PBEsol calculations in ABINIT are used to find at which biaxial strain in the (001) plane the volume per atom of AlCo (CsCl type) equals 11.48 Å³, within 0.02 Å³. Calculations can be carried out only at the following settings: -1.6, -0.8, 0, +0.8 and +1.6 %.

A first run at 0 % yields 11.25 Å³.

At this stage the value is too low. Given that stretching a crystal usually gives it more volume, +0.8 % is the setting to try next, and it gives 11.36 Å³.

Using a straight line through the last two runs, the estimate is about +1.67 %. The nearest setting, +1.6 %, yields 11.47 Å³.

That result lies within the tolerance, so the search stops here after three runs.